Runs with PBEsol in the unnamed plane-wave code determine at which biaxial strain in the (0001) plane the maximum zone-centre phonon frequency without LO shift of Zn6Te3SeS2 (P31m) equals 303.9 cm⁻¹, within 0.5 cm⁻¹. We can run calculations only at -1.6, -0.8, 0, +0.8 and +1.6 %.

Starting at 0 %, the calculation gives 301.3 cm⁻¹. The first result falls short of the target, but one point does not fix the direction. A run at −1.6 % gives 307.4 cm⁻¹. From a linear estimate on the last two points, the target lies at about −0.68 %. The run at the nearest setting, −0.8 %, gives 304.2 cm⁻¹. That is within the tolerance, which ends the search after three runs.